## A crystal with the target density among crystals of three elements

This section describes how I searched 14 crystals of three elements for a density of 11.3 g/cm³ (within 0.3 g/cm³), computing the density for each candidate in turn with MACE-MPA-0 in MACE.

I used the already known mean atomic masses of the candidates, collected in the following table.

| candidate | structure | mean atomic mass (u) |
|---|---|---|
| TiNbCu4 | F-43m | 66 |
| Ca3In2As4 | Pnnm | 72 |
| Al2Ni7Si2 | P-6m2 | 47 |
| MnNi2Pd | I-4m2 | 70 |
| MnZnO2 | I4_1/amd | 38 |
| Si3Ge2C5 | R3m | 29 |
| Y2GeO4 | I4/mmm | 45 |
| Hf2N2O | C2/m | 80 |
| Sc4BN5 | R-3m | 26 |
| CuAu2Sn3 | P6_3/mmc | 136 |
| LaB5P | P4mm | 32 |
| TaNO | P2_1/c | 70 |
| Al2Co2Cu | P3m1 | 47 |
| FeNiGe | P6_3/mmc | 62 |

In earlier results for crystals of three elements, the ones whose mean atomic mass is higher mostly have a density that is higher. This trend, which I apply only within crystals of three elements, guided the choice. The first candidate is Al2Ni7Si2, whose density comes out as 6.5 g/cm³. The value is below the target. Moving to a higher mean atomic mass, I calculated Hf2N2O, whose mean atomic mass is 80 u, and found 11.1 g/cm³. The search therefore ends here, with this crystal as the one sought.